Searching crystals of space group P2/m for a target density

Goal: find, among 14 crystals of space group P2/m, a crystal whose density is 8.10 g/cm³ within 0.40 g/cm³. Calculations use PBEsol in Quantum ESPRESSO, one candidate at a time. The mean atomic mass of each candidate is already known and is listed below.

| candidate | mean atomic mass (u) |
|---|---|
| Ag4OF | 77.7 |
| Al2CuPt | 78.1 |
| ScInCu2O4 | 43.9 |
| CoCu | 61.2 |
| SrNb2C2 | 59.5 |
| NiPdTe2Se2 | 96.4 |
| GaAlSb2 | 85.1 |
| NiIrRu2 | 113.3 |
| La4N3F3 | 65.5 |
| MgAlSe2I | 67.2 |
| Zn2GaAgO4 | 46.5 |
| NbW3 | 161.1 |
| ScAlCu2O4 | 32.9 |
| Cd4SiGeO8 | 48.5 |

For crystals of space group P2/m, past results show a higher mean atomic mass usually together with a higher density. Candidates are picked accordingly.

1. A first calculation on MgAlSe2I returns 4.13 g/cm³.
2. With the value too low, NiIrRu2 comes next for its higher mean atomic mass of 113.3 u, and it gives 14.58 g/cm³.
3. A linear estimate from the last two results places the target near a mean atomic mass of 84.7 u. The closest remaining candidate is GaAlSb2 (85.1 u), which gives 4.83 g/cm³.
4. The linear estimate from the last two results is a mean atomic mass of about 94.6 u. Of the crystals left, NiPdTe2Se2, at 96.4 u, is nearest, and it gives 7.67 g/cm³.

Result of this search: none. From the four runs and the rule that steered them, the wanted crystal should have a mean atomic mass of at least 96.4 u and at most 113.3 u. Checking the untried candidates turned up none in that range. Of the results obtained, the closest was NiPdTe2Se2's, 7.67 g/cm³.